The task is to locate the biaxial strain in the (0001) plane at which MgI2 (CdI2 type) reaches a strain normal to the plane of -0.52 %, with a tolerance of 0.09 %. Calculations were done with r2SCAN+D3(BJ) in the unnamed code. Only the following settings can be checked: -1.6, -0.8, +0.8 and +1.6 %.

Starting at +1.6 % yields -0.92 %.

So far the value is too low, and a crystal that is stretched in a plane usually gets thinner across it. On that basis +0.8 % is next. Outcome: -0.46 %.

This lies within tolerance of the target of -0.52 %, and the search ends after two runs.

Between the runs, interpolation puts exactly -0.52 % at about +0.904 %.